We look for a crystal among 10 crystals that contain cadmium with a band gap of 1.048 eV, to within 0.100 eV. Each run covers one candidate, with PBEsol in Quantum ESPRESSO 7.5. Earlier calculations give the following formation energy for the candidates:

```
candidate    structure  formation energy (eV/atom)
CdSn4Te3S2        I4mm                       -0.31
Ga4CdAs4S          R3m                       -0.37
CdSeO3            Pnma                       -1.05
Mg4CdS5          I-4m2                       -1.26
MgCd2Te2Se        P3m1                       -0.62
CdHg3Te4         P-43m                       -0.18
Cd4PbTe4Se         R3m                       -0.33
Mg2Zn2CdSe5        R3m                       -0.84
MgMnCd2S4           Pm                       -0.78
AlCd2AgO4         P2/m                       -1.31
```

For crystals that contain cadmium, earlier results link a higher formation energy mostly to a smaller band gap. The next candidate is chosen accordingly. CdHg3Te4 comes first and gives 0.000 eV. Too low. We move to a lower formation energy and take Ga4CdAs4S (-0.37 eV/atom), which gives 0.365 eV. Linear estimate from the last two results: formation energy about -0.73 eV/atom. Nearest remaining: MgMnCd2S4, with -0.78 eV/atom, giving 0.883 eV. A straight line through the last two results meets the target at a formation energy of about -0.91 eV/atom, so we calculate Mg2Zn2CdSe5, the nearest remaining at -0.84 eV/atom, and get 1.012 eV. The target of 1.048 eV is met, and the search ends with this crystal.